This section records a search for the strain along [0001] under uniaxial stress that brings the mean nearest-neighbour distance of HfN (NiAs type) to 2.275 Å, with a tolerance of 0.001 Å. All runs use PBE in CP2K 2026.2. Calculations are available only at the following settings: -1.6, -0.8, 0, +0.8 and +1.6 %.

A first calculation at 0 % gives 2.266 Å.
Because stretching a crystal usually moves its atoms apart, a value that is too low points the search towards +0.8 %, where the result is 2.271 Å.
A straight line through the last two runs reaches the target at about +1.44 %. The nearest available setting is +1.6 %, which gives 2.276 Å.
As this falls within the tolerance, the search is complete.

The complete record of these runs follows, arranged in the order in which they were performed.

<table>
<tr><th>strain (%)</th><th>mean nearest-neighbour distance (Å)</th></tr>
<tr><td>0</td><td>2.266</td></tr>
<tr><td>0.8</td><td>2.271</td></tr>
<tr><td>1.6</td><td>2.276</td></tr>
</table>